**On the choice of biaxial strain in the (001) plane for a specified density in Sr2HfTiO6 (Amm2)**

For Sr2HfTiO6 (Amm2), the biaxial strain in the (001) plane is sought at which the density equals 6.38 g/cm³ within a tolerance of 0.01 g/cm³. The calculations use SevenNet-0 in SevenNet. At settings other than -3, -2, -1 and 0 %, no runs could be done.

The calculation at 0 % serves as a starting point and gives 6.14 g/cm³. The current result is too low, and stretching a crystal usually lowers its density. This fixes the side on which the next setting is chosen. At −2 % the calculation gives 6.30 g/cm³. A linear estimate from the last two results places the target near −3.0 %. The run is made at −3 %, the closest available setting, and yields 6.38 g/cm³. With this value the tolerance is met, and the search is complete.